For Ta2Nb2Si3Ge (Pm), the in-plane stress is to reach -1.39 GPa, within 0.30 GPa. The biaxial strain in the (001) plane needed for this is found with PBEsol calculations in GPAW. The calculations cover only the settings -1.5, -0.75, +0.75 and +1.5 %.

The first setting is -1.5 %. It gives -3.13 GPa.

So far the value is too low. It is known that more stretching needs more tensile stress. The search therefore moves to +0.75 %, which gives 1.34 GPa.

A straight line through the last two points crosses the target at about -0.62 %. The run at -0.75 %, the nearest setting, gives -1.39 GPa.

This meets the target of -1.39 GPa within the tolerance. The search is complete.